Search over strain along [1-100] under uniaxial stress for a target mean nearest-neighbour distance in SnC (P6_3mc)

We look for the strain along [1-100] under uniaxial stress that gives SnC (P6_3mc) a mean nearest-neighbour distance of 2.1865 Å, to within 0.0010 Å, using PBE in VASP. We can run the calculations only at -2.4, -1.6, -0.8 and 0 %.

We start at 0 % and get 2.2004 Å. We know that stretching a crystal usually moves its atoms apart. With the value too high, the next setting is -0.8 %, and it returns 2.1929 Å. A straight line through the last two runs reaches the target at about -1.48 %. The nearest available setting is -1.6 %, and it gives 2.1858 Å. This meets the target of 2.1865 Å, so no further runs are needed.